# Finding a target density of states near the Fermi level among crystals that contain hafnium

Here is how I searched the 10 crystals that contain hafnium for one with a density of states near the Fermi level of 0.871 states/eV per atom, to within 0.020 states/eV per atom. Each density of states near the Fermi level was calculated separately with revPBE in GPAW 26.7.0. The crystal structures themselves had been relaxed beforehand with PBEsol. Below is a table of the candidates with their mean atomic mass, known in advance.

| candidate | structure | mean atomic mass (u) |
|---|---|---|
| HfMoCN | P4/mmm | 75.11 |
| MgHfCu2Se4 | P-3m1 | 80.72 |
| Zr3Hf | P6_3/mmc | 113.04 |
| HfTiAg | I4mm | 111.41 |
| HfMoSe5 | I4mm | 95.61 |
| Hf3NiSi4 | Pm | 88.31 |
| HfTi | Pmm2 | 113.18 |
| HfTi | P4/mmm | 113.18 |
| HfTiNbN3 | I4mm | 60.21 |
| HfAu2 | I4/mmm | 190.81 |

Since earlier results for crystals that contain hafnium show that a higher mean atomic mass mostly comes with a higher density of states near the Fermi level, I let this guide the choice.

I started with HfMoSe5, whose density of states near the Fermi level came out at 0.623 states/eV per atom. This was too low, which called for a higher mean atomic mass. I chose HfTi (Pmm2) at 113.18 u, and the result was 0.877 states/eV per atom. This is therefore the crystal the search was meant to find, reached after two runs.